Target: a mean nearest-neighbour distance of 2.1989 Å for Sc3TiN4 (Pm-3m), with a tolerance of 0.0020 Å. The setting to vary is the biaxial strain in the (110) plane, and the calculations use PET-OMAD-S in UPET 0.3.1. We can only run the calculations at -1.5, -0.75, 0, +0.75 and +1.5 %.

At -0.75 %, the first result is 2.1783 Å. Our value is too low, and stretching a crystal usually moves its atoms apart. The search therefore moves to 0 %, where we get 2.1947 Å. The value moved toward the target without reaching it, so we continue to +1.5 % and get 2.2043 Å. Following a straight line through the two latest results, the target should lie near +0.66 %. The run at +0.75 %, the nearest setting, gives 2.1992 Å. That result is close enough to the target of 2.1989 Å, and we stop after four runs.